At which share of Rb replaced by Cs the lattice parameter a of RbH (rock salt) comes to 6.3718 Å, within 0.0200 Å, is settled here by calculations with r2SCAN in GPAW 26.7.0. Within this work, runs are possible at 0, 25, 50, 75 and 100 % and at no other settings.

At 25 %, the first run yields 6.1161 Å.

One run does not reveal in which direction a higher value lies, so a second run is made at 0 %. The result is 5.9984 Å.

According to a linear estimate from the last two runs, the target lies near 79 %. The closest available setting, 75 %, gives 6.3045 Å.

A straight line through the last two runs reaches the target at about 91 %. The nearest available setting is 100 %, and it gives 6.3830 Å.

The tolerance is satisfied at this point, which concludes the search.